I look for a band gap of 2.104 eV, within 0.100 eV, among 10 crystals of space group P-4m2. Each candidate is calculated separately with HSE03 in VASP 6.6.1. The structures were relaxed beforehand with PBEsol.

The mean atomic mass is known in advance for all candidates:

```
candidate  mean atomic mass (u)
Al4Sb3P                      63
MgCdO2                       42
AlIn3P4                      62
In4Sb3P                     107
TiSi2SnO8                    29
Ga4Sb3P                      84
YNbO4                        41
Al2SbP                       52
BeSnS2                       48
AlGa2SbN4                    43
```

For crystals of space group P-4m2, I know from earlier results that the band gap is mostly smaller when the mean atomic mass is higher. I pick candidates accordingly. AlGa2SbN4 comes first. It gives 0.000 eV. Below target. The next choice is TiSi2SnO8, with a lower mean atomic mass of 29 u, giving 5.120 eV. A linear estimate gives a mean atomic mass of about 37 u. Among the remaining candidates, YNbO4 is closest with 41 u. It gives 2.830 eV. That is above the target. Next is MgCdO2, with a higher mean atomic mass of 42 u. Result: 2.278 eV. I found no match. From the results so far and the rule behind the search, the crystal I want should have a mean atomic mass between 42 u and 43 u, but none of the untried candidates falls in that range. The closest was MgCdO2, at 2.278 eV.